### Which of the crystals of space group P-3m1 has the effective hole mass we want

The question is which of 10 crystals of space group P-3m1 has an effective hole mass of 0.264 mₑ, within 0.040 mₑ. I calculated the effective hole mass for one candidate at a time, with PBE in Quantum ESPRESSO.

Earlier calculations give the minimum direct gap of each candidate. Here they are:

```
candidate   minimum direct gap (eV)
Y2GaH9                         2.52
ScAlInN3                       1.48
CsInI2                         2.56
CaMg2Sb2                       1.40
SrMg2As2                       1.47
ScGa3O6                        2.19
Ba2SrTi3O9                     1.97
Ba2MgF6                        5.55
Ca2PbCl6                       4.17
ScInN2                         1.16
```

Among crystals of space group P-3m1, a larger minimum direct gap mostly goes with a larger effective hole mass. That is what earlier results show. It guided my choice here.

Ca2PbCl6 came first. Its effective hole mass is 1.329 mₑ. The result is above the target. I moved to a crystal with a smaller minimum direct gap, CsInI2 with 2.56 eV. It comes out at 1.276 mₑ. The value is too high. Next came Ba2SrTi3O9, with a smaller minimum direct gap of 1.97 eV. That gives 1.190 mₑ. Too high, so I picked CaMg2Sb2, whose minimum direct gap is smaller at 1.40 eV. Its result is 0.211 mₑ. The linear estimate from the last two results points to a minimum direct gap near 1.43 eV. The closest remaining candidate is SrMg2As2, with 1.47 eV. Its result is 0.248 mₑ. This is the one. The search among the crystals stops here.